A band gap of 1.54 eV, to within 0.06 eV, is sought among 9 crystals of space group I-4. Each candidate in turn is calculated with WC in SIESTA. Before these calculations, the crystal structures were relaxed with r2SCAN. Each candidate is listed below together with its mean atomic mass, which is already known.

\begin{tabular}{lr}
\hline
candidate & mean atomic mass (u) \\
\hline
BaCaGe2H4O8 & 28.4 \\
CuAg2AsS4 & 60.3 \\
AlIn2AsN4 & 48.4 \\
ZnCu2GeSe4 & 72.6 \\
Ga2HgSe4 & 93.7 \\
YAlIn2N4 & 50.2 \\
CuAgHgSnS4 & 77.4 \\
AlIn2BN4 & 40.4 \\
GaIn4As5 & 90.4 \\
\hline
\end{tabular}

For crystals of space group I-4, previous results indicate that the mean atomic mass and the band gap tend to move in opposite directions, a higher mean atomic mass mostly accompanying a smaller band gap. The next candidate is chosen with this in mind.

The first calculation, for Ga2HgSe4, yields 1.05 eV.

The value is too low. A crystal with a lower mean atomic mass is taken next, GaIn4As5 (90.4 u), and gives 0.00 eV.

The value for GaIn4As5 departs from the target, contrary to expectation from its mean atomic mass. Other factors play a part, and the search proceeds. Since the result falls short of the target, CuAg2AsS4 is chosen next for its lower mean atomic mass of 60.3 u. Its value is 0.34 eV.

Too low, so the search moves to a lower mean atomic mass. AlIn2BN4, at 40.4 u, yields 1.55 eV.

This is the crystal sought, as its value is close enough to 1.54 eV.